## Selecting a crystal by mean nearest-neighbour distance from a set of crystals of four elements

In this exercise we search among 16 crystals of four elements for one whose mean nearest-neighbour distance is 3.17 Å within 0.04 Å. Each candidate is calculated in turn with LAK in VASP 6.6.1. The mean atomic mass is already known for every candidate and is listed in the table below.

```
candidate	structure	mean atomic mass (u)
AlIn2BN4	Cm	40.4
Sr2LaNbO6	P4/mmm	50.3
AlB2PN2	P3m1	17.9
Sr2ZrFeO6	Fm-3m	41.8
Cs4GePb3Br12	Im-3m	109.2
AlIn4As2N3	R3m	67.8
La2LuAlO6	P4/mmm	57.6
HfTiSn2O8	C2/m	49.3
Cs2Ga2SO3	R-3m	60.7
ZrHf2TiO8	P-42m	52.0
Ti2SnPb3O9	Cmmm	65.3
CuTeCN	P6_3mc	54.3
Al3Ga2As2P3	R3m	46.3
LaYAl2O6	P4/mmm	37.8
Ca2ZrHfO6	Fm-3m	44.6
Bi4TeSO4	Cmmm	106.0
```

To guide the choice, we use what earlier results for crystals of four elements show, namely that a higher mean atomic mass usually comes with a larger mean nearest-neighbour distance.

1. The search opens with Cs2Ga2SO3, whose mean nearest-neighbour distance is 2.32 Å.
2. Since the result is too low, we choose Cs4GePb3Br12, whose mean atomic mass of 109.2 u is higher. The calculation gives 3.15 Å.

This crystal is therefore the one we were looking for.